Screening crystals that contain lead by maximum atomic spin moment

This entry identifies which of 11 crystals that contain lead has a maximum atomic spin moment of 6.9 μB, within 0.2 μB. It calculates the maximum atomic spin moment for one candidate at a time with PBE+U in VASP. For each candidate, the volume per atom is already known from earlier calculations:

| candidate | structure | volume per atom (Å³) |
|---|---|---|
| Mn2Pb3O8 | C2 | 16.1 |
| CoIrPb3O6 | R-3c | 14.9 |
| GdCuPbSe3 | Pnma | 25.2 |
| VFePbO5 | C2/m | 14.8 |
| Cr2TlPbF9 | C2/c | 15.1 |
| Ni2Sn2PbO8 | R-3m | 13.5 |
| NiAgPbO4 | Imma | 13.5 |
| TaFePbO5 | C2/c | 14.7 |
| VPb2O2F5 | P-1 | 15.3 |
| Ni2Pb3O8 | C2 | 13.1 |
| EuIr2Pb2 | P4/nmm | 24.4 |

The search relies on a trend from earlier results for crystals that contain lead: where the volume per atom is larger, the maximum atomic spin moment is mostly larger as well.

Starting with Mn2Pb3O8, the search obtains 2.0 μB.

That is too low, so the next candidate has a larger volume per atom: GdCuPbSe3, with a volume per atom of 25.2 Å³. It gives 6.9 μB.

With this match, the search concludes after two runs.